Problem: at which pressure does the mean nearest-neighbour distance of ScRu (CsCl type) reach 2.776 Å, within 0.003 Å? I answer this with PBE calculations in CP2K. I can only carry out calculations at 0, 2, 4, 6 and 8 GPa and at no other setting.

My first calculation is at 0 GPa, and the result is 2.784 Å. The result is too high. I know that pressure usually brings the atoms closer together, so the next setting is 2 GPa. It gives 2.771 Å. No setting meets the tolerance. 0 GPa and 2 GPa are neighbours and bracket the target of 2.776 Å, yet both miss it. I take 2 GPa as the closest, with 2.771 Å, and note that linear interpolation puts the target at about 1.2 GPa.